The question now is at which biaxial strain in the (001) plane the volume per atom of MgNb2O6 (P4_2/mnm) reaches 11.75 Å³, to within 0.01 Å³. I answer it with MACE-MPA-0 calculations in MACE 0.3.16. Keep in mind that the only settings I am able to compute are -1.5, -1, -0.5 and 0 %.

At 0 % I obtain 11.91 Å³. The current result is too high. I use the fact that stretching a crystal usually gives it more volume, so -0.5 % is the natural next step. It gives 11.83 Å³.

The linear estimate from the last two runs is about -1.00 %. The nearest setting I can use is -1 %, and there I obtain 11.75 Å³. That meets the target 11.75 Å³ within the tolerance, and I stop.